We are looking for a crystal among 11 crystals that contain tin whose maximum zone-centre phonon frequency without LO shift is 319.1 cm⁻¹, to within 20.0 cm⁻¹. Each candidate is calculated with PBEsol+D3 in SIESTA 5.4.2, one after the other.

We start from the volume per atom of each candidate, which earlier calculations provide:

```
candidate  structure  volume per atom (Å³)
SiSnC2           R3m                  13.1
Li2CdSnS4      I-42m                  21.7
SnO2          rutile                  12.4
ZnIn2SnO6         R3                  12.1
Sn3N4         P6_3/m                  16.9
Cd2SnO4         Pbam                  12.7
SnS2       CdI2 type                  21.9
Cs2SnI6        Fm-3m                  40.9
MgSn3O4         I4mm                  16.7
CdAu2SnS4      I-42m                  23.2
ZnSnSe2          R3m                  25.9
```

We let earlier results guide the search. For crystals that contain tin, those with a larger volume per atom have mostly shown a lower maximum zone-centre phonon frequency without LO shift.

Our first calculation was for Li2CdSnS4. Its maximum zone-centre phonon frequency without LO shift is 441.2 cm⁻¹. The target lies lower, so we went to a crystal with a larger volume per atom: CdAu2SnS4, at 23.2 Å³, which gives 330.7 cm⁻¹. This crystal is the one we were looking for, so the search stops here.